Identifying crystals that contain vanadium with a target maximum zone-centre phonon frequency without LO shift

The aim is to identify, from 10 crystals that contain vanadium, a crystal whose maximum zone-centre phonon frequency without LO shift equals 303.0 cm⁻¹ with a tolerance of 30.0 cm⁻¹. Candidates are calculated one after another with SevenNet-l3i5 in SevenNet.

Each candidate is listed below together with its mean atomic mass, which is known beforehand.

<table>
<tr><th>candidate</th><th>mean atomic mass (u)</th></tr>
<tr><td>Hf3VO8 (C2/m)</td><td>59.5</td></tr>
<tr><td>V6FePd (Pm-3)</td><td>58.5</td></tr>
<tr><td>ZrHfVN3 (P3m1)</td><td>60.4</td></tr>
<tr><td>V2FeRu (P4/mmm)</td><td>64.7</td></tr>
<tr><td>V6InSn (Pm-3)</td><td>67.4</td></tr>
<tr><td>HfV3O8 (Pm)</td><td>38.3</td></tr>
<tr><td>TaV3O8 (Cmmm)</td><td>38.5</td></tr>
<tr><td>TaNb2VO10 (P4mm)</td><td>41.3</td></tr>
<tr><td>Ba2VAsN4 (P4mm)</td><td>57.1</td></tr>
<tr><td>VSbSe4 (Imma)</td><td>81.4</td></tr>
</table>

Among crystals that contain vanadium, previous calculations show that a higher mean atomic mass generally accompanies a lower maximum zone-centre phonon frequency without LO shift. The selection is informed by this correlation.

For the first candidate, VSbSe4, the calculated maximum zone-centre phonon frequency without LO shift is 228.9 cm⁻¹.

With the value too low, a lower mean atomic mass is sought, and V2FeRu (64.7 u) is selected. It returns 290.2 cm⁻¹.

The target is reproduced within the tolerance, and this crystal is accordingly selected.